Calculations with Stillinger-Weber, run in LAMMPS, are used here to find the biaxial strain in the (001) plane that brings the volume per atom of GaN (zinc blende) to 11.83 Å³ within 0.02 Å³. Here the choice is restricted: a run can be set up at 0, +1, +2 and +3 %, but nowhere else.

The search opens at 0 %, with a result of 11.48 Å³.

It is well established that stretching a crystal usually gives it more volume. Given that the current value is too low, +2 % is the natural next choice, and it yields 11.72 Å³.

A linear estimate puts the target at about +2.9 %. With +3 % as the closest available setting, the calculation returns 11.84 Å³.

With that, the target of 11.83 Å³ is met within the tolerance after three runs.